# Choosing among crystals that contain antimony by estimated Vickers hardness

Among 12 crystals that contain antimony, which one has an estimated Vickers hardness of 6.6 GPa, to within 0.1 GPa? Each candidate is calculated in turn with r2SCAN, using GPAW 26.7.0. The table below lists the volume per atom of every candidate, taken from earlier calculations.

| candidate | structure | volume per atom (Å³) |
|---|---|---|
| Ga2InSb2P | I-4m2 | 27.642 |
| Ga3SbAs2 | P3m1 | 24.813 |
| AlGaSbP | Pmm2 | 24.552 |
| B2SbAs | P-4m2 | 15.789 |
| Al3GaSb2As2 | Pm | 25.942 |
| Al3GaSb4 | Pm | 29.205 |
| Al3SbP2 | P3m1 | 23.273 |
| Ga3SbP2 | P3m1 | 23.104 |
| Al4SbAsP2 | P-42m | 23.177 |
| In4SbP3 | P-43m | 27.798 |
| AlGa3Sb4 | P-43m | 28.906 |
| Al2SbAs | P3m1 | 26.092 |

Earlier results for crystals that contain antimony show that those with a larger volume per atom mostly have a lower estimated Vickers hardness, and we use this to guide the choice.

The search begins with AlGaSbP, for which the result is 6.3 GPa.

Too low. A smaller volume per atom should help, so Al3SbP2 is next, with a volume per atom of 23.273 Å³. It gives 6.5 GPa.

This is the crystal we were looking for, so the search stops here.